The task is to find, among 16 crystals that contain sulfur, one with a shear modulus of 24 GPa, within 1 GPa. Candidates are calculated one by one with PET-OMat-S+D3(BJ) in UPET 0.3.1.

Below are the candidates with their formation energy, taken from earlier calculations.

| candidate | formation energy (eV/atom) |
|---|---|
| Zn2BeSe2S (Imm2) | −0.75 |
| TiSn3SeS7 (Cm) | −0.68 |
| MgZn2SeS2 (P3m1) | −0.99 |
| Zn3HgSeS3 (Pm) | −0.63 |
| SeS5 (C2) | −0.08 |
| Bi4Sb4Te5SeS6 (Pm) | −0.25 |
| BiSb3Te3S3 (Cm) | −0.24 |
| Na3SbS3 (R3c) | −1.00 |
| Mo3TeSeS4 (Cm) | −0.83 |
| BiSb3S4Br4 (Pm) | −0.68 |
| Cd2TeS (I-42d) | −0.50 |
| Bi2TeS2 (R-3m) | −0.33 |
| ZrHf2TiS8 (P2/m) | −1.61 |
| CdHg2S3 (Cmc2_1) | −0.35 |
| Sc2Zn2S5 (P-3m1) | −1.37 |
| YPS4 (I-4) | −1.03 |

Earlier results for crystals that contain sulfur show that a higher formation energy mostly goes with a lower shear modulus. This guides the choice among these candidates.

1. We start with Mo3TeSeS4, which gives 36 GPa.
2. Since the result is too high, the next choice is Bi4Sb4Te5SeS6, with a higher formation energy of −0.25 eV/atom. The calculation gives 14 GPa.
3. A linear estimate from the last two results points to a formation energy of about −0.51 eV/atom. The closest candidate left is Cd2TeS, with −0.50 eV/atom. Its result is 13 GPa.
4. Cd2TeS does not follow the rule of thumb. Its result lies further from the target. The formation energy is clearly not the only factor, and the search goes on. Since the result is too low, the next choice is Zn2BeSe2S, with a lower formation energy of −0.75 eV/atom. The calculation gives 35 GPa.
5. A straight line through the last two results puts the target at a formation energy of about −0.62 eV/atom. Of the remaining candidates, Zn3HgSeS3 comes nearest, at −0.63 eV/atom. It gives 25 GPa.

This is within the tolerance. The search is complete.